Search of crystals that contain zinc for a crystal of given minimum direct gap

Which of 15 crystals that contain zinc has a minimum direct gap of 2.434 eV, within 0.200 eV? I calculate the minimum direct gap one candidate at a time with PBE in VASP. I start from the volumes per atom of the candidates, which earlier calculations provide:

```
candidate     structure  volume per atom (Å³)
KZn4PO3           P-6m2                  16.3
Mg6ZnCdSe8         C2/m                  21.1
LiZnP2HO7           P-1                  10.7
ZnCdTe2          P6_3mc                  32.9
LaZnAgAs2          P3m1                  23.2
Zn3Cd2TeSe4        Imm2                  27.1
CaLa4ZnSe8          I-4                  26.4
ZnSO4             F-43m                  20.3
Zn3SeS2              Cm                  21.3
MgZnSe2             R3m                  25.2
ZnSO4              Pnma                  12.0
BaZnO2           P3_121                  17.6
Zn7Se5S2            R3m                  22.6
ZnGeAsP      I2_12_12_1                  21.9
YbZnS2             R-3m                  19.4
```

Among crystals that contain zinc, a larger volume per atom has mostly gone with a smaller minimum direct gap in earlier results. This guides which candidate I try next.

The search begins with ZnCdTe2, with a minimum direct gap of 0.614 eV. That is too low, so I turn to a crystal with a smaller volume per atom: MgZnSe2, at 25.2 Å³. It gives 1.544 eV. A linear estimate places the target at about 17.8 Å³ in volume per atom. Among the remaining crystals, BaZnO2 (17.6 Å³) is nearest. Its result is 2.274 eV. It matches the target of 2.434 eV, and I stop after three runs.